Search for a density target among crystals of space group P6/mmm

Among 11 crystals of space group P6/mmm, a crystal is sought whose density is 12.591 g/cm³ ± 0.300 g/cm³. Candidates are calculated one by one with PBE+rVV10L in VASP.

For every candidate the mean atomic mass is available in advance:

| candidate | mean atomic mass (u) |
|---|---|
| YGa2 | 76 |
| MoB2 | 39 |
| LaRu3Si2 | 83 |
| LuB2 | 66 |
| Ti | 48 |
| NbSi2 | 50 |
| YB2 | 37 |
| LaGa2 | 93 |
| TaB2 | 68 |
| LaIr3Si2 | 129 |
| NbB2 | 38 |

In earlier results for crystals of space group P6/mmm, the density mostly rises with the mean atomic mass: a higher mean atomic mass goes with a higher density. The candidates are chosen accordingly.

1. The first candidate is Ti, with a density of 4.692 g/cm³.
2. The result falls short of the target. The next candidate has a higher mean atomic mass: LaIr3Si2 (129 u), giving 12.609 g/cm³.

The tolerance is met, and this crystal is the one looked for. The search took two runs.